# Selection of a crystal by maximum atomic spin moment from crystals of space group Cmcm

Target: a maximum atomic spin moment of 6.6 μB, within 0.2 μB, among 10 crystals of space group Cmcm. Each candidate is calculated in turn with PBE+U in VASP 6.6.1. The volume per atom of each candidate is known from earlier calculations:

```
candidate  volume per atom (Å³)
CsTiCoF7                   15.9
EuCd4Pd                    24.7
NaLi2VF8                   13.6
RbLi2CrO3                  13.3
CrCdNiO4                   13.0
VCrO3F                     10.8
BaNi2B2O7                  12.6
EuRh6Pb6                   20.6
GdCo5As2P                  13.9
Gd2Al5Ga                   20.6
```

For crystals of space group Cmcm, earlier results show volumes per atom and maximum atomic spin moments rising together in most cases, and the choice of candidates follows this. We start with RbLi2CrO3, which gives 3.0 μB. Too low, so we move to a larger volume per atom: EuRh6Pb6, with 20.6 Å³, gives 6.7 μB. This lies within tolerance, so this crystal is the one sought.